Among 9 crystals of two elements, a crystal is sought with a minimum direct gap of 4.524 eV, within a tolerance of 0.200 eV. The minimum direct gap of each candidate is calculated in turn with PBE+D2, using Quantum ESPRESSO 7.5. The table below lists the formation energy of each candidate, taken from earlier calculations.

| candidate | structure | formation energy (eV/atom) |
|---|---|---|
| SrF2 | fluorite | -4.0701 |
| SrH2 | fluorite | -0.5948 |
| CuI | zinc blende | -0.3071 |
| NiO2 | P-3m1 | -0.6398 |
| Si3N4 | P6_3/m | -1.1972 |
| CuI | wurtzite | -0.3058 |
| As2O3 | Fdd2 | -1.1265 |
| SrCl2 | fluorite | -2.6339 |
| CuI | P-3m1 | -0.3154 |

Earlier results for crystals of two elements show that those with a higher formation energy mostly have a smaller minimum direct gap, and this guides the choice of candidates. The search begins with NiO2, whose minimum direct gap is calculated to be 0.908 eV. This result is too low, so a crystal with a lower formation energy is taken next: SrCl2, with a formation energy of -2.6339 eV/atom. It gives 5.522 eV. Since the value exceeds the target, the next candidate should have a higher formation energy. The choice falls on Si3N4 (-1.1972 eV/atom), which gives 4.523 eV. With this value, the crystal meets the target of 4.524 eV and the search is complete after three runs.